The aim is to find, among 11 crystals that contain bromine, one with a maximum zone-centre phonon frequency without LO shift of 547 cm⁻¹ (tolerance 7 cm⁻¹). Candidates are calculated one by one using PBEsol in VASP 6.6.1. Known values of mean atomic mass for all candidates:

<table>
<tr><th>candidate</th><th>mean atomic mass (u)</th></tr>
<tr><td>CsBr (CsCl type)</td><td>106.41</td></tr>
<tr><td>LiCuIBr (P3m1)</td><td>69.32</td></tr>
<tr><td>CsCdBr3 (cubic perovskite)</td><td>97.01</td></tr>
<tr><td>RbCdBr3 (P6_3mc)</td><td>87.52</td></tr>
<tr><td>Cs2InAgBr6 (Fm-3m)</td><td>96.79</td></tr>
<tr><td>KBr (P6_3/mmc)</td><td>59.50</td></tr>
<tr><td>Rb2TeBr6 (Fm-3m)</td><td>86.44</td></tr>
<tr><td>CsBrF6 (R-3)</td><td>40.85</td></tr>
<tr><td>Cs2PdBr6 (Fm-3m)</td><td>94.63</td></tr>
<tr><td>Rb2SnBr4Cl2 (I4/mmm)</td><td>75.57</td></tr>
<tr><td>PbSbS2Br (C2/m)</td><td>94.60</td></tr>
</table>

For crystals that contain bromine, earlier results link a higher mean atomic mass to a lower maximum zone-centre phonon frequency without LO shift in most cases, so candidates were chosen with this in mind. First candidate: Cs2PdBr6, 256 cm⁻¹. Too low. Moving to a lower mean atomic mass, the search takes KBr, at 59.50 u, which returns 127 cm⁻¹. KBr did not follow the expected tendency and moved away from the target, so mean atomic mass is only a partial guide. Further candidates follow. With the result too low, the next choice is CsBrF6, which has a lower mean atomic mass (40.85 u). The calculation gives 551 cm⁻¹. The search ends with this crystal, whose result is within the tolerance.